Finding a set mean nearest-neighbour distance among crystals that contain bismuth

Search over 9 crystals that contain bismuth for a mean nearest-neighbour distance of 2.2996 Å, within 0.0300 Å. Method: PBE. Program: VASP. One candidate per run. For every candidate, the mean atomic mass is already known. It is listed below.

```
candidate,structure,mean atomic mass (u)
K2Ca2BiAs,P4mm,74
KZr2BiO6,Amm2,53
Ge2Bi2Te5,Cm,133
RhBi,NiAs type,156
BaCaYBiO6,F-43m,57
SiBi12O20,I23,87
Na3BiSbCl9,P3m1,51
YSc2BiO6,P-3m1,48
MnCu7Bi4,Amm2,111
```

Trend for crystals that contain bismuth: higher mean atomic mass, mostly larger mean nearest-neighbour distance. Used to guide the search.

The search starts with YSc2BiO6. The result is 2.1317 Å. That is too low. So the next candidate has a higher mean atomic mass: BaCaYBiO6, with 57 u. It gives 2.2977 Å. This is the one that was looked for, with the target of 2.2996 Å met.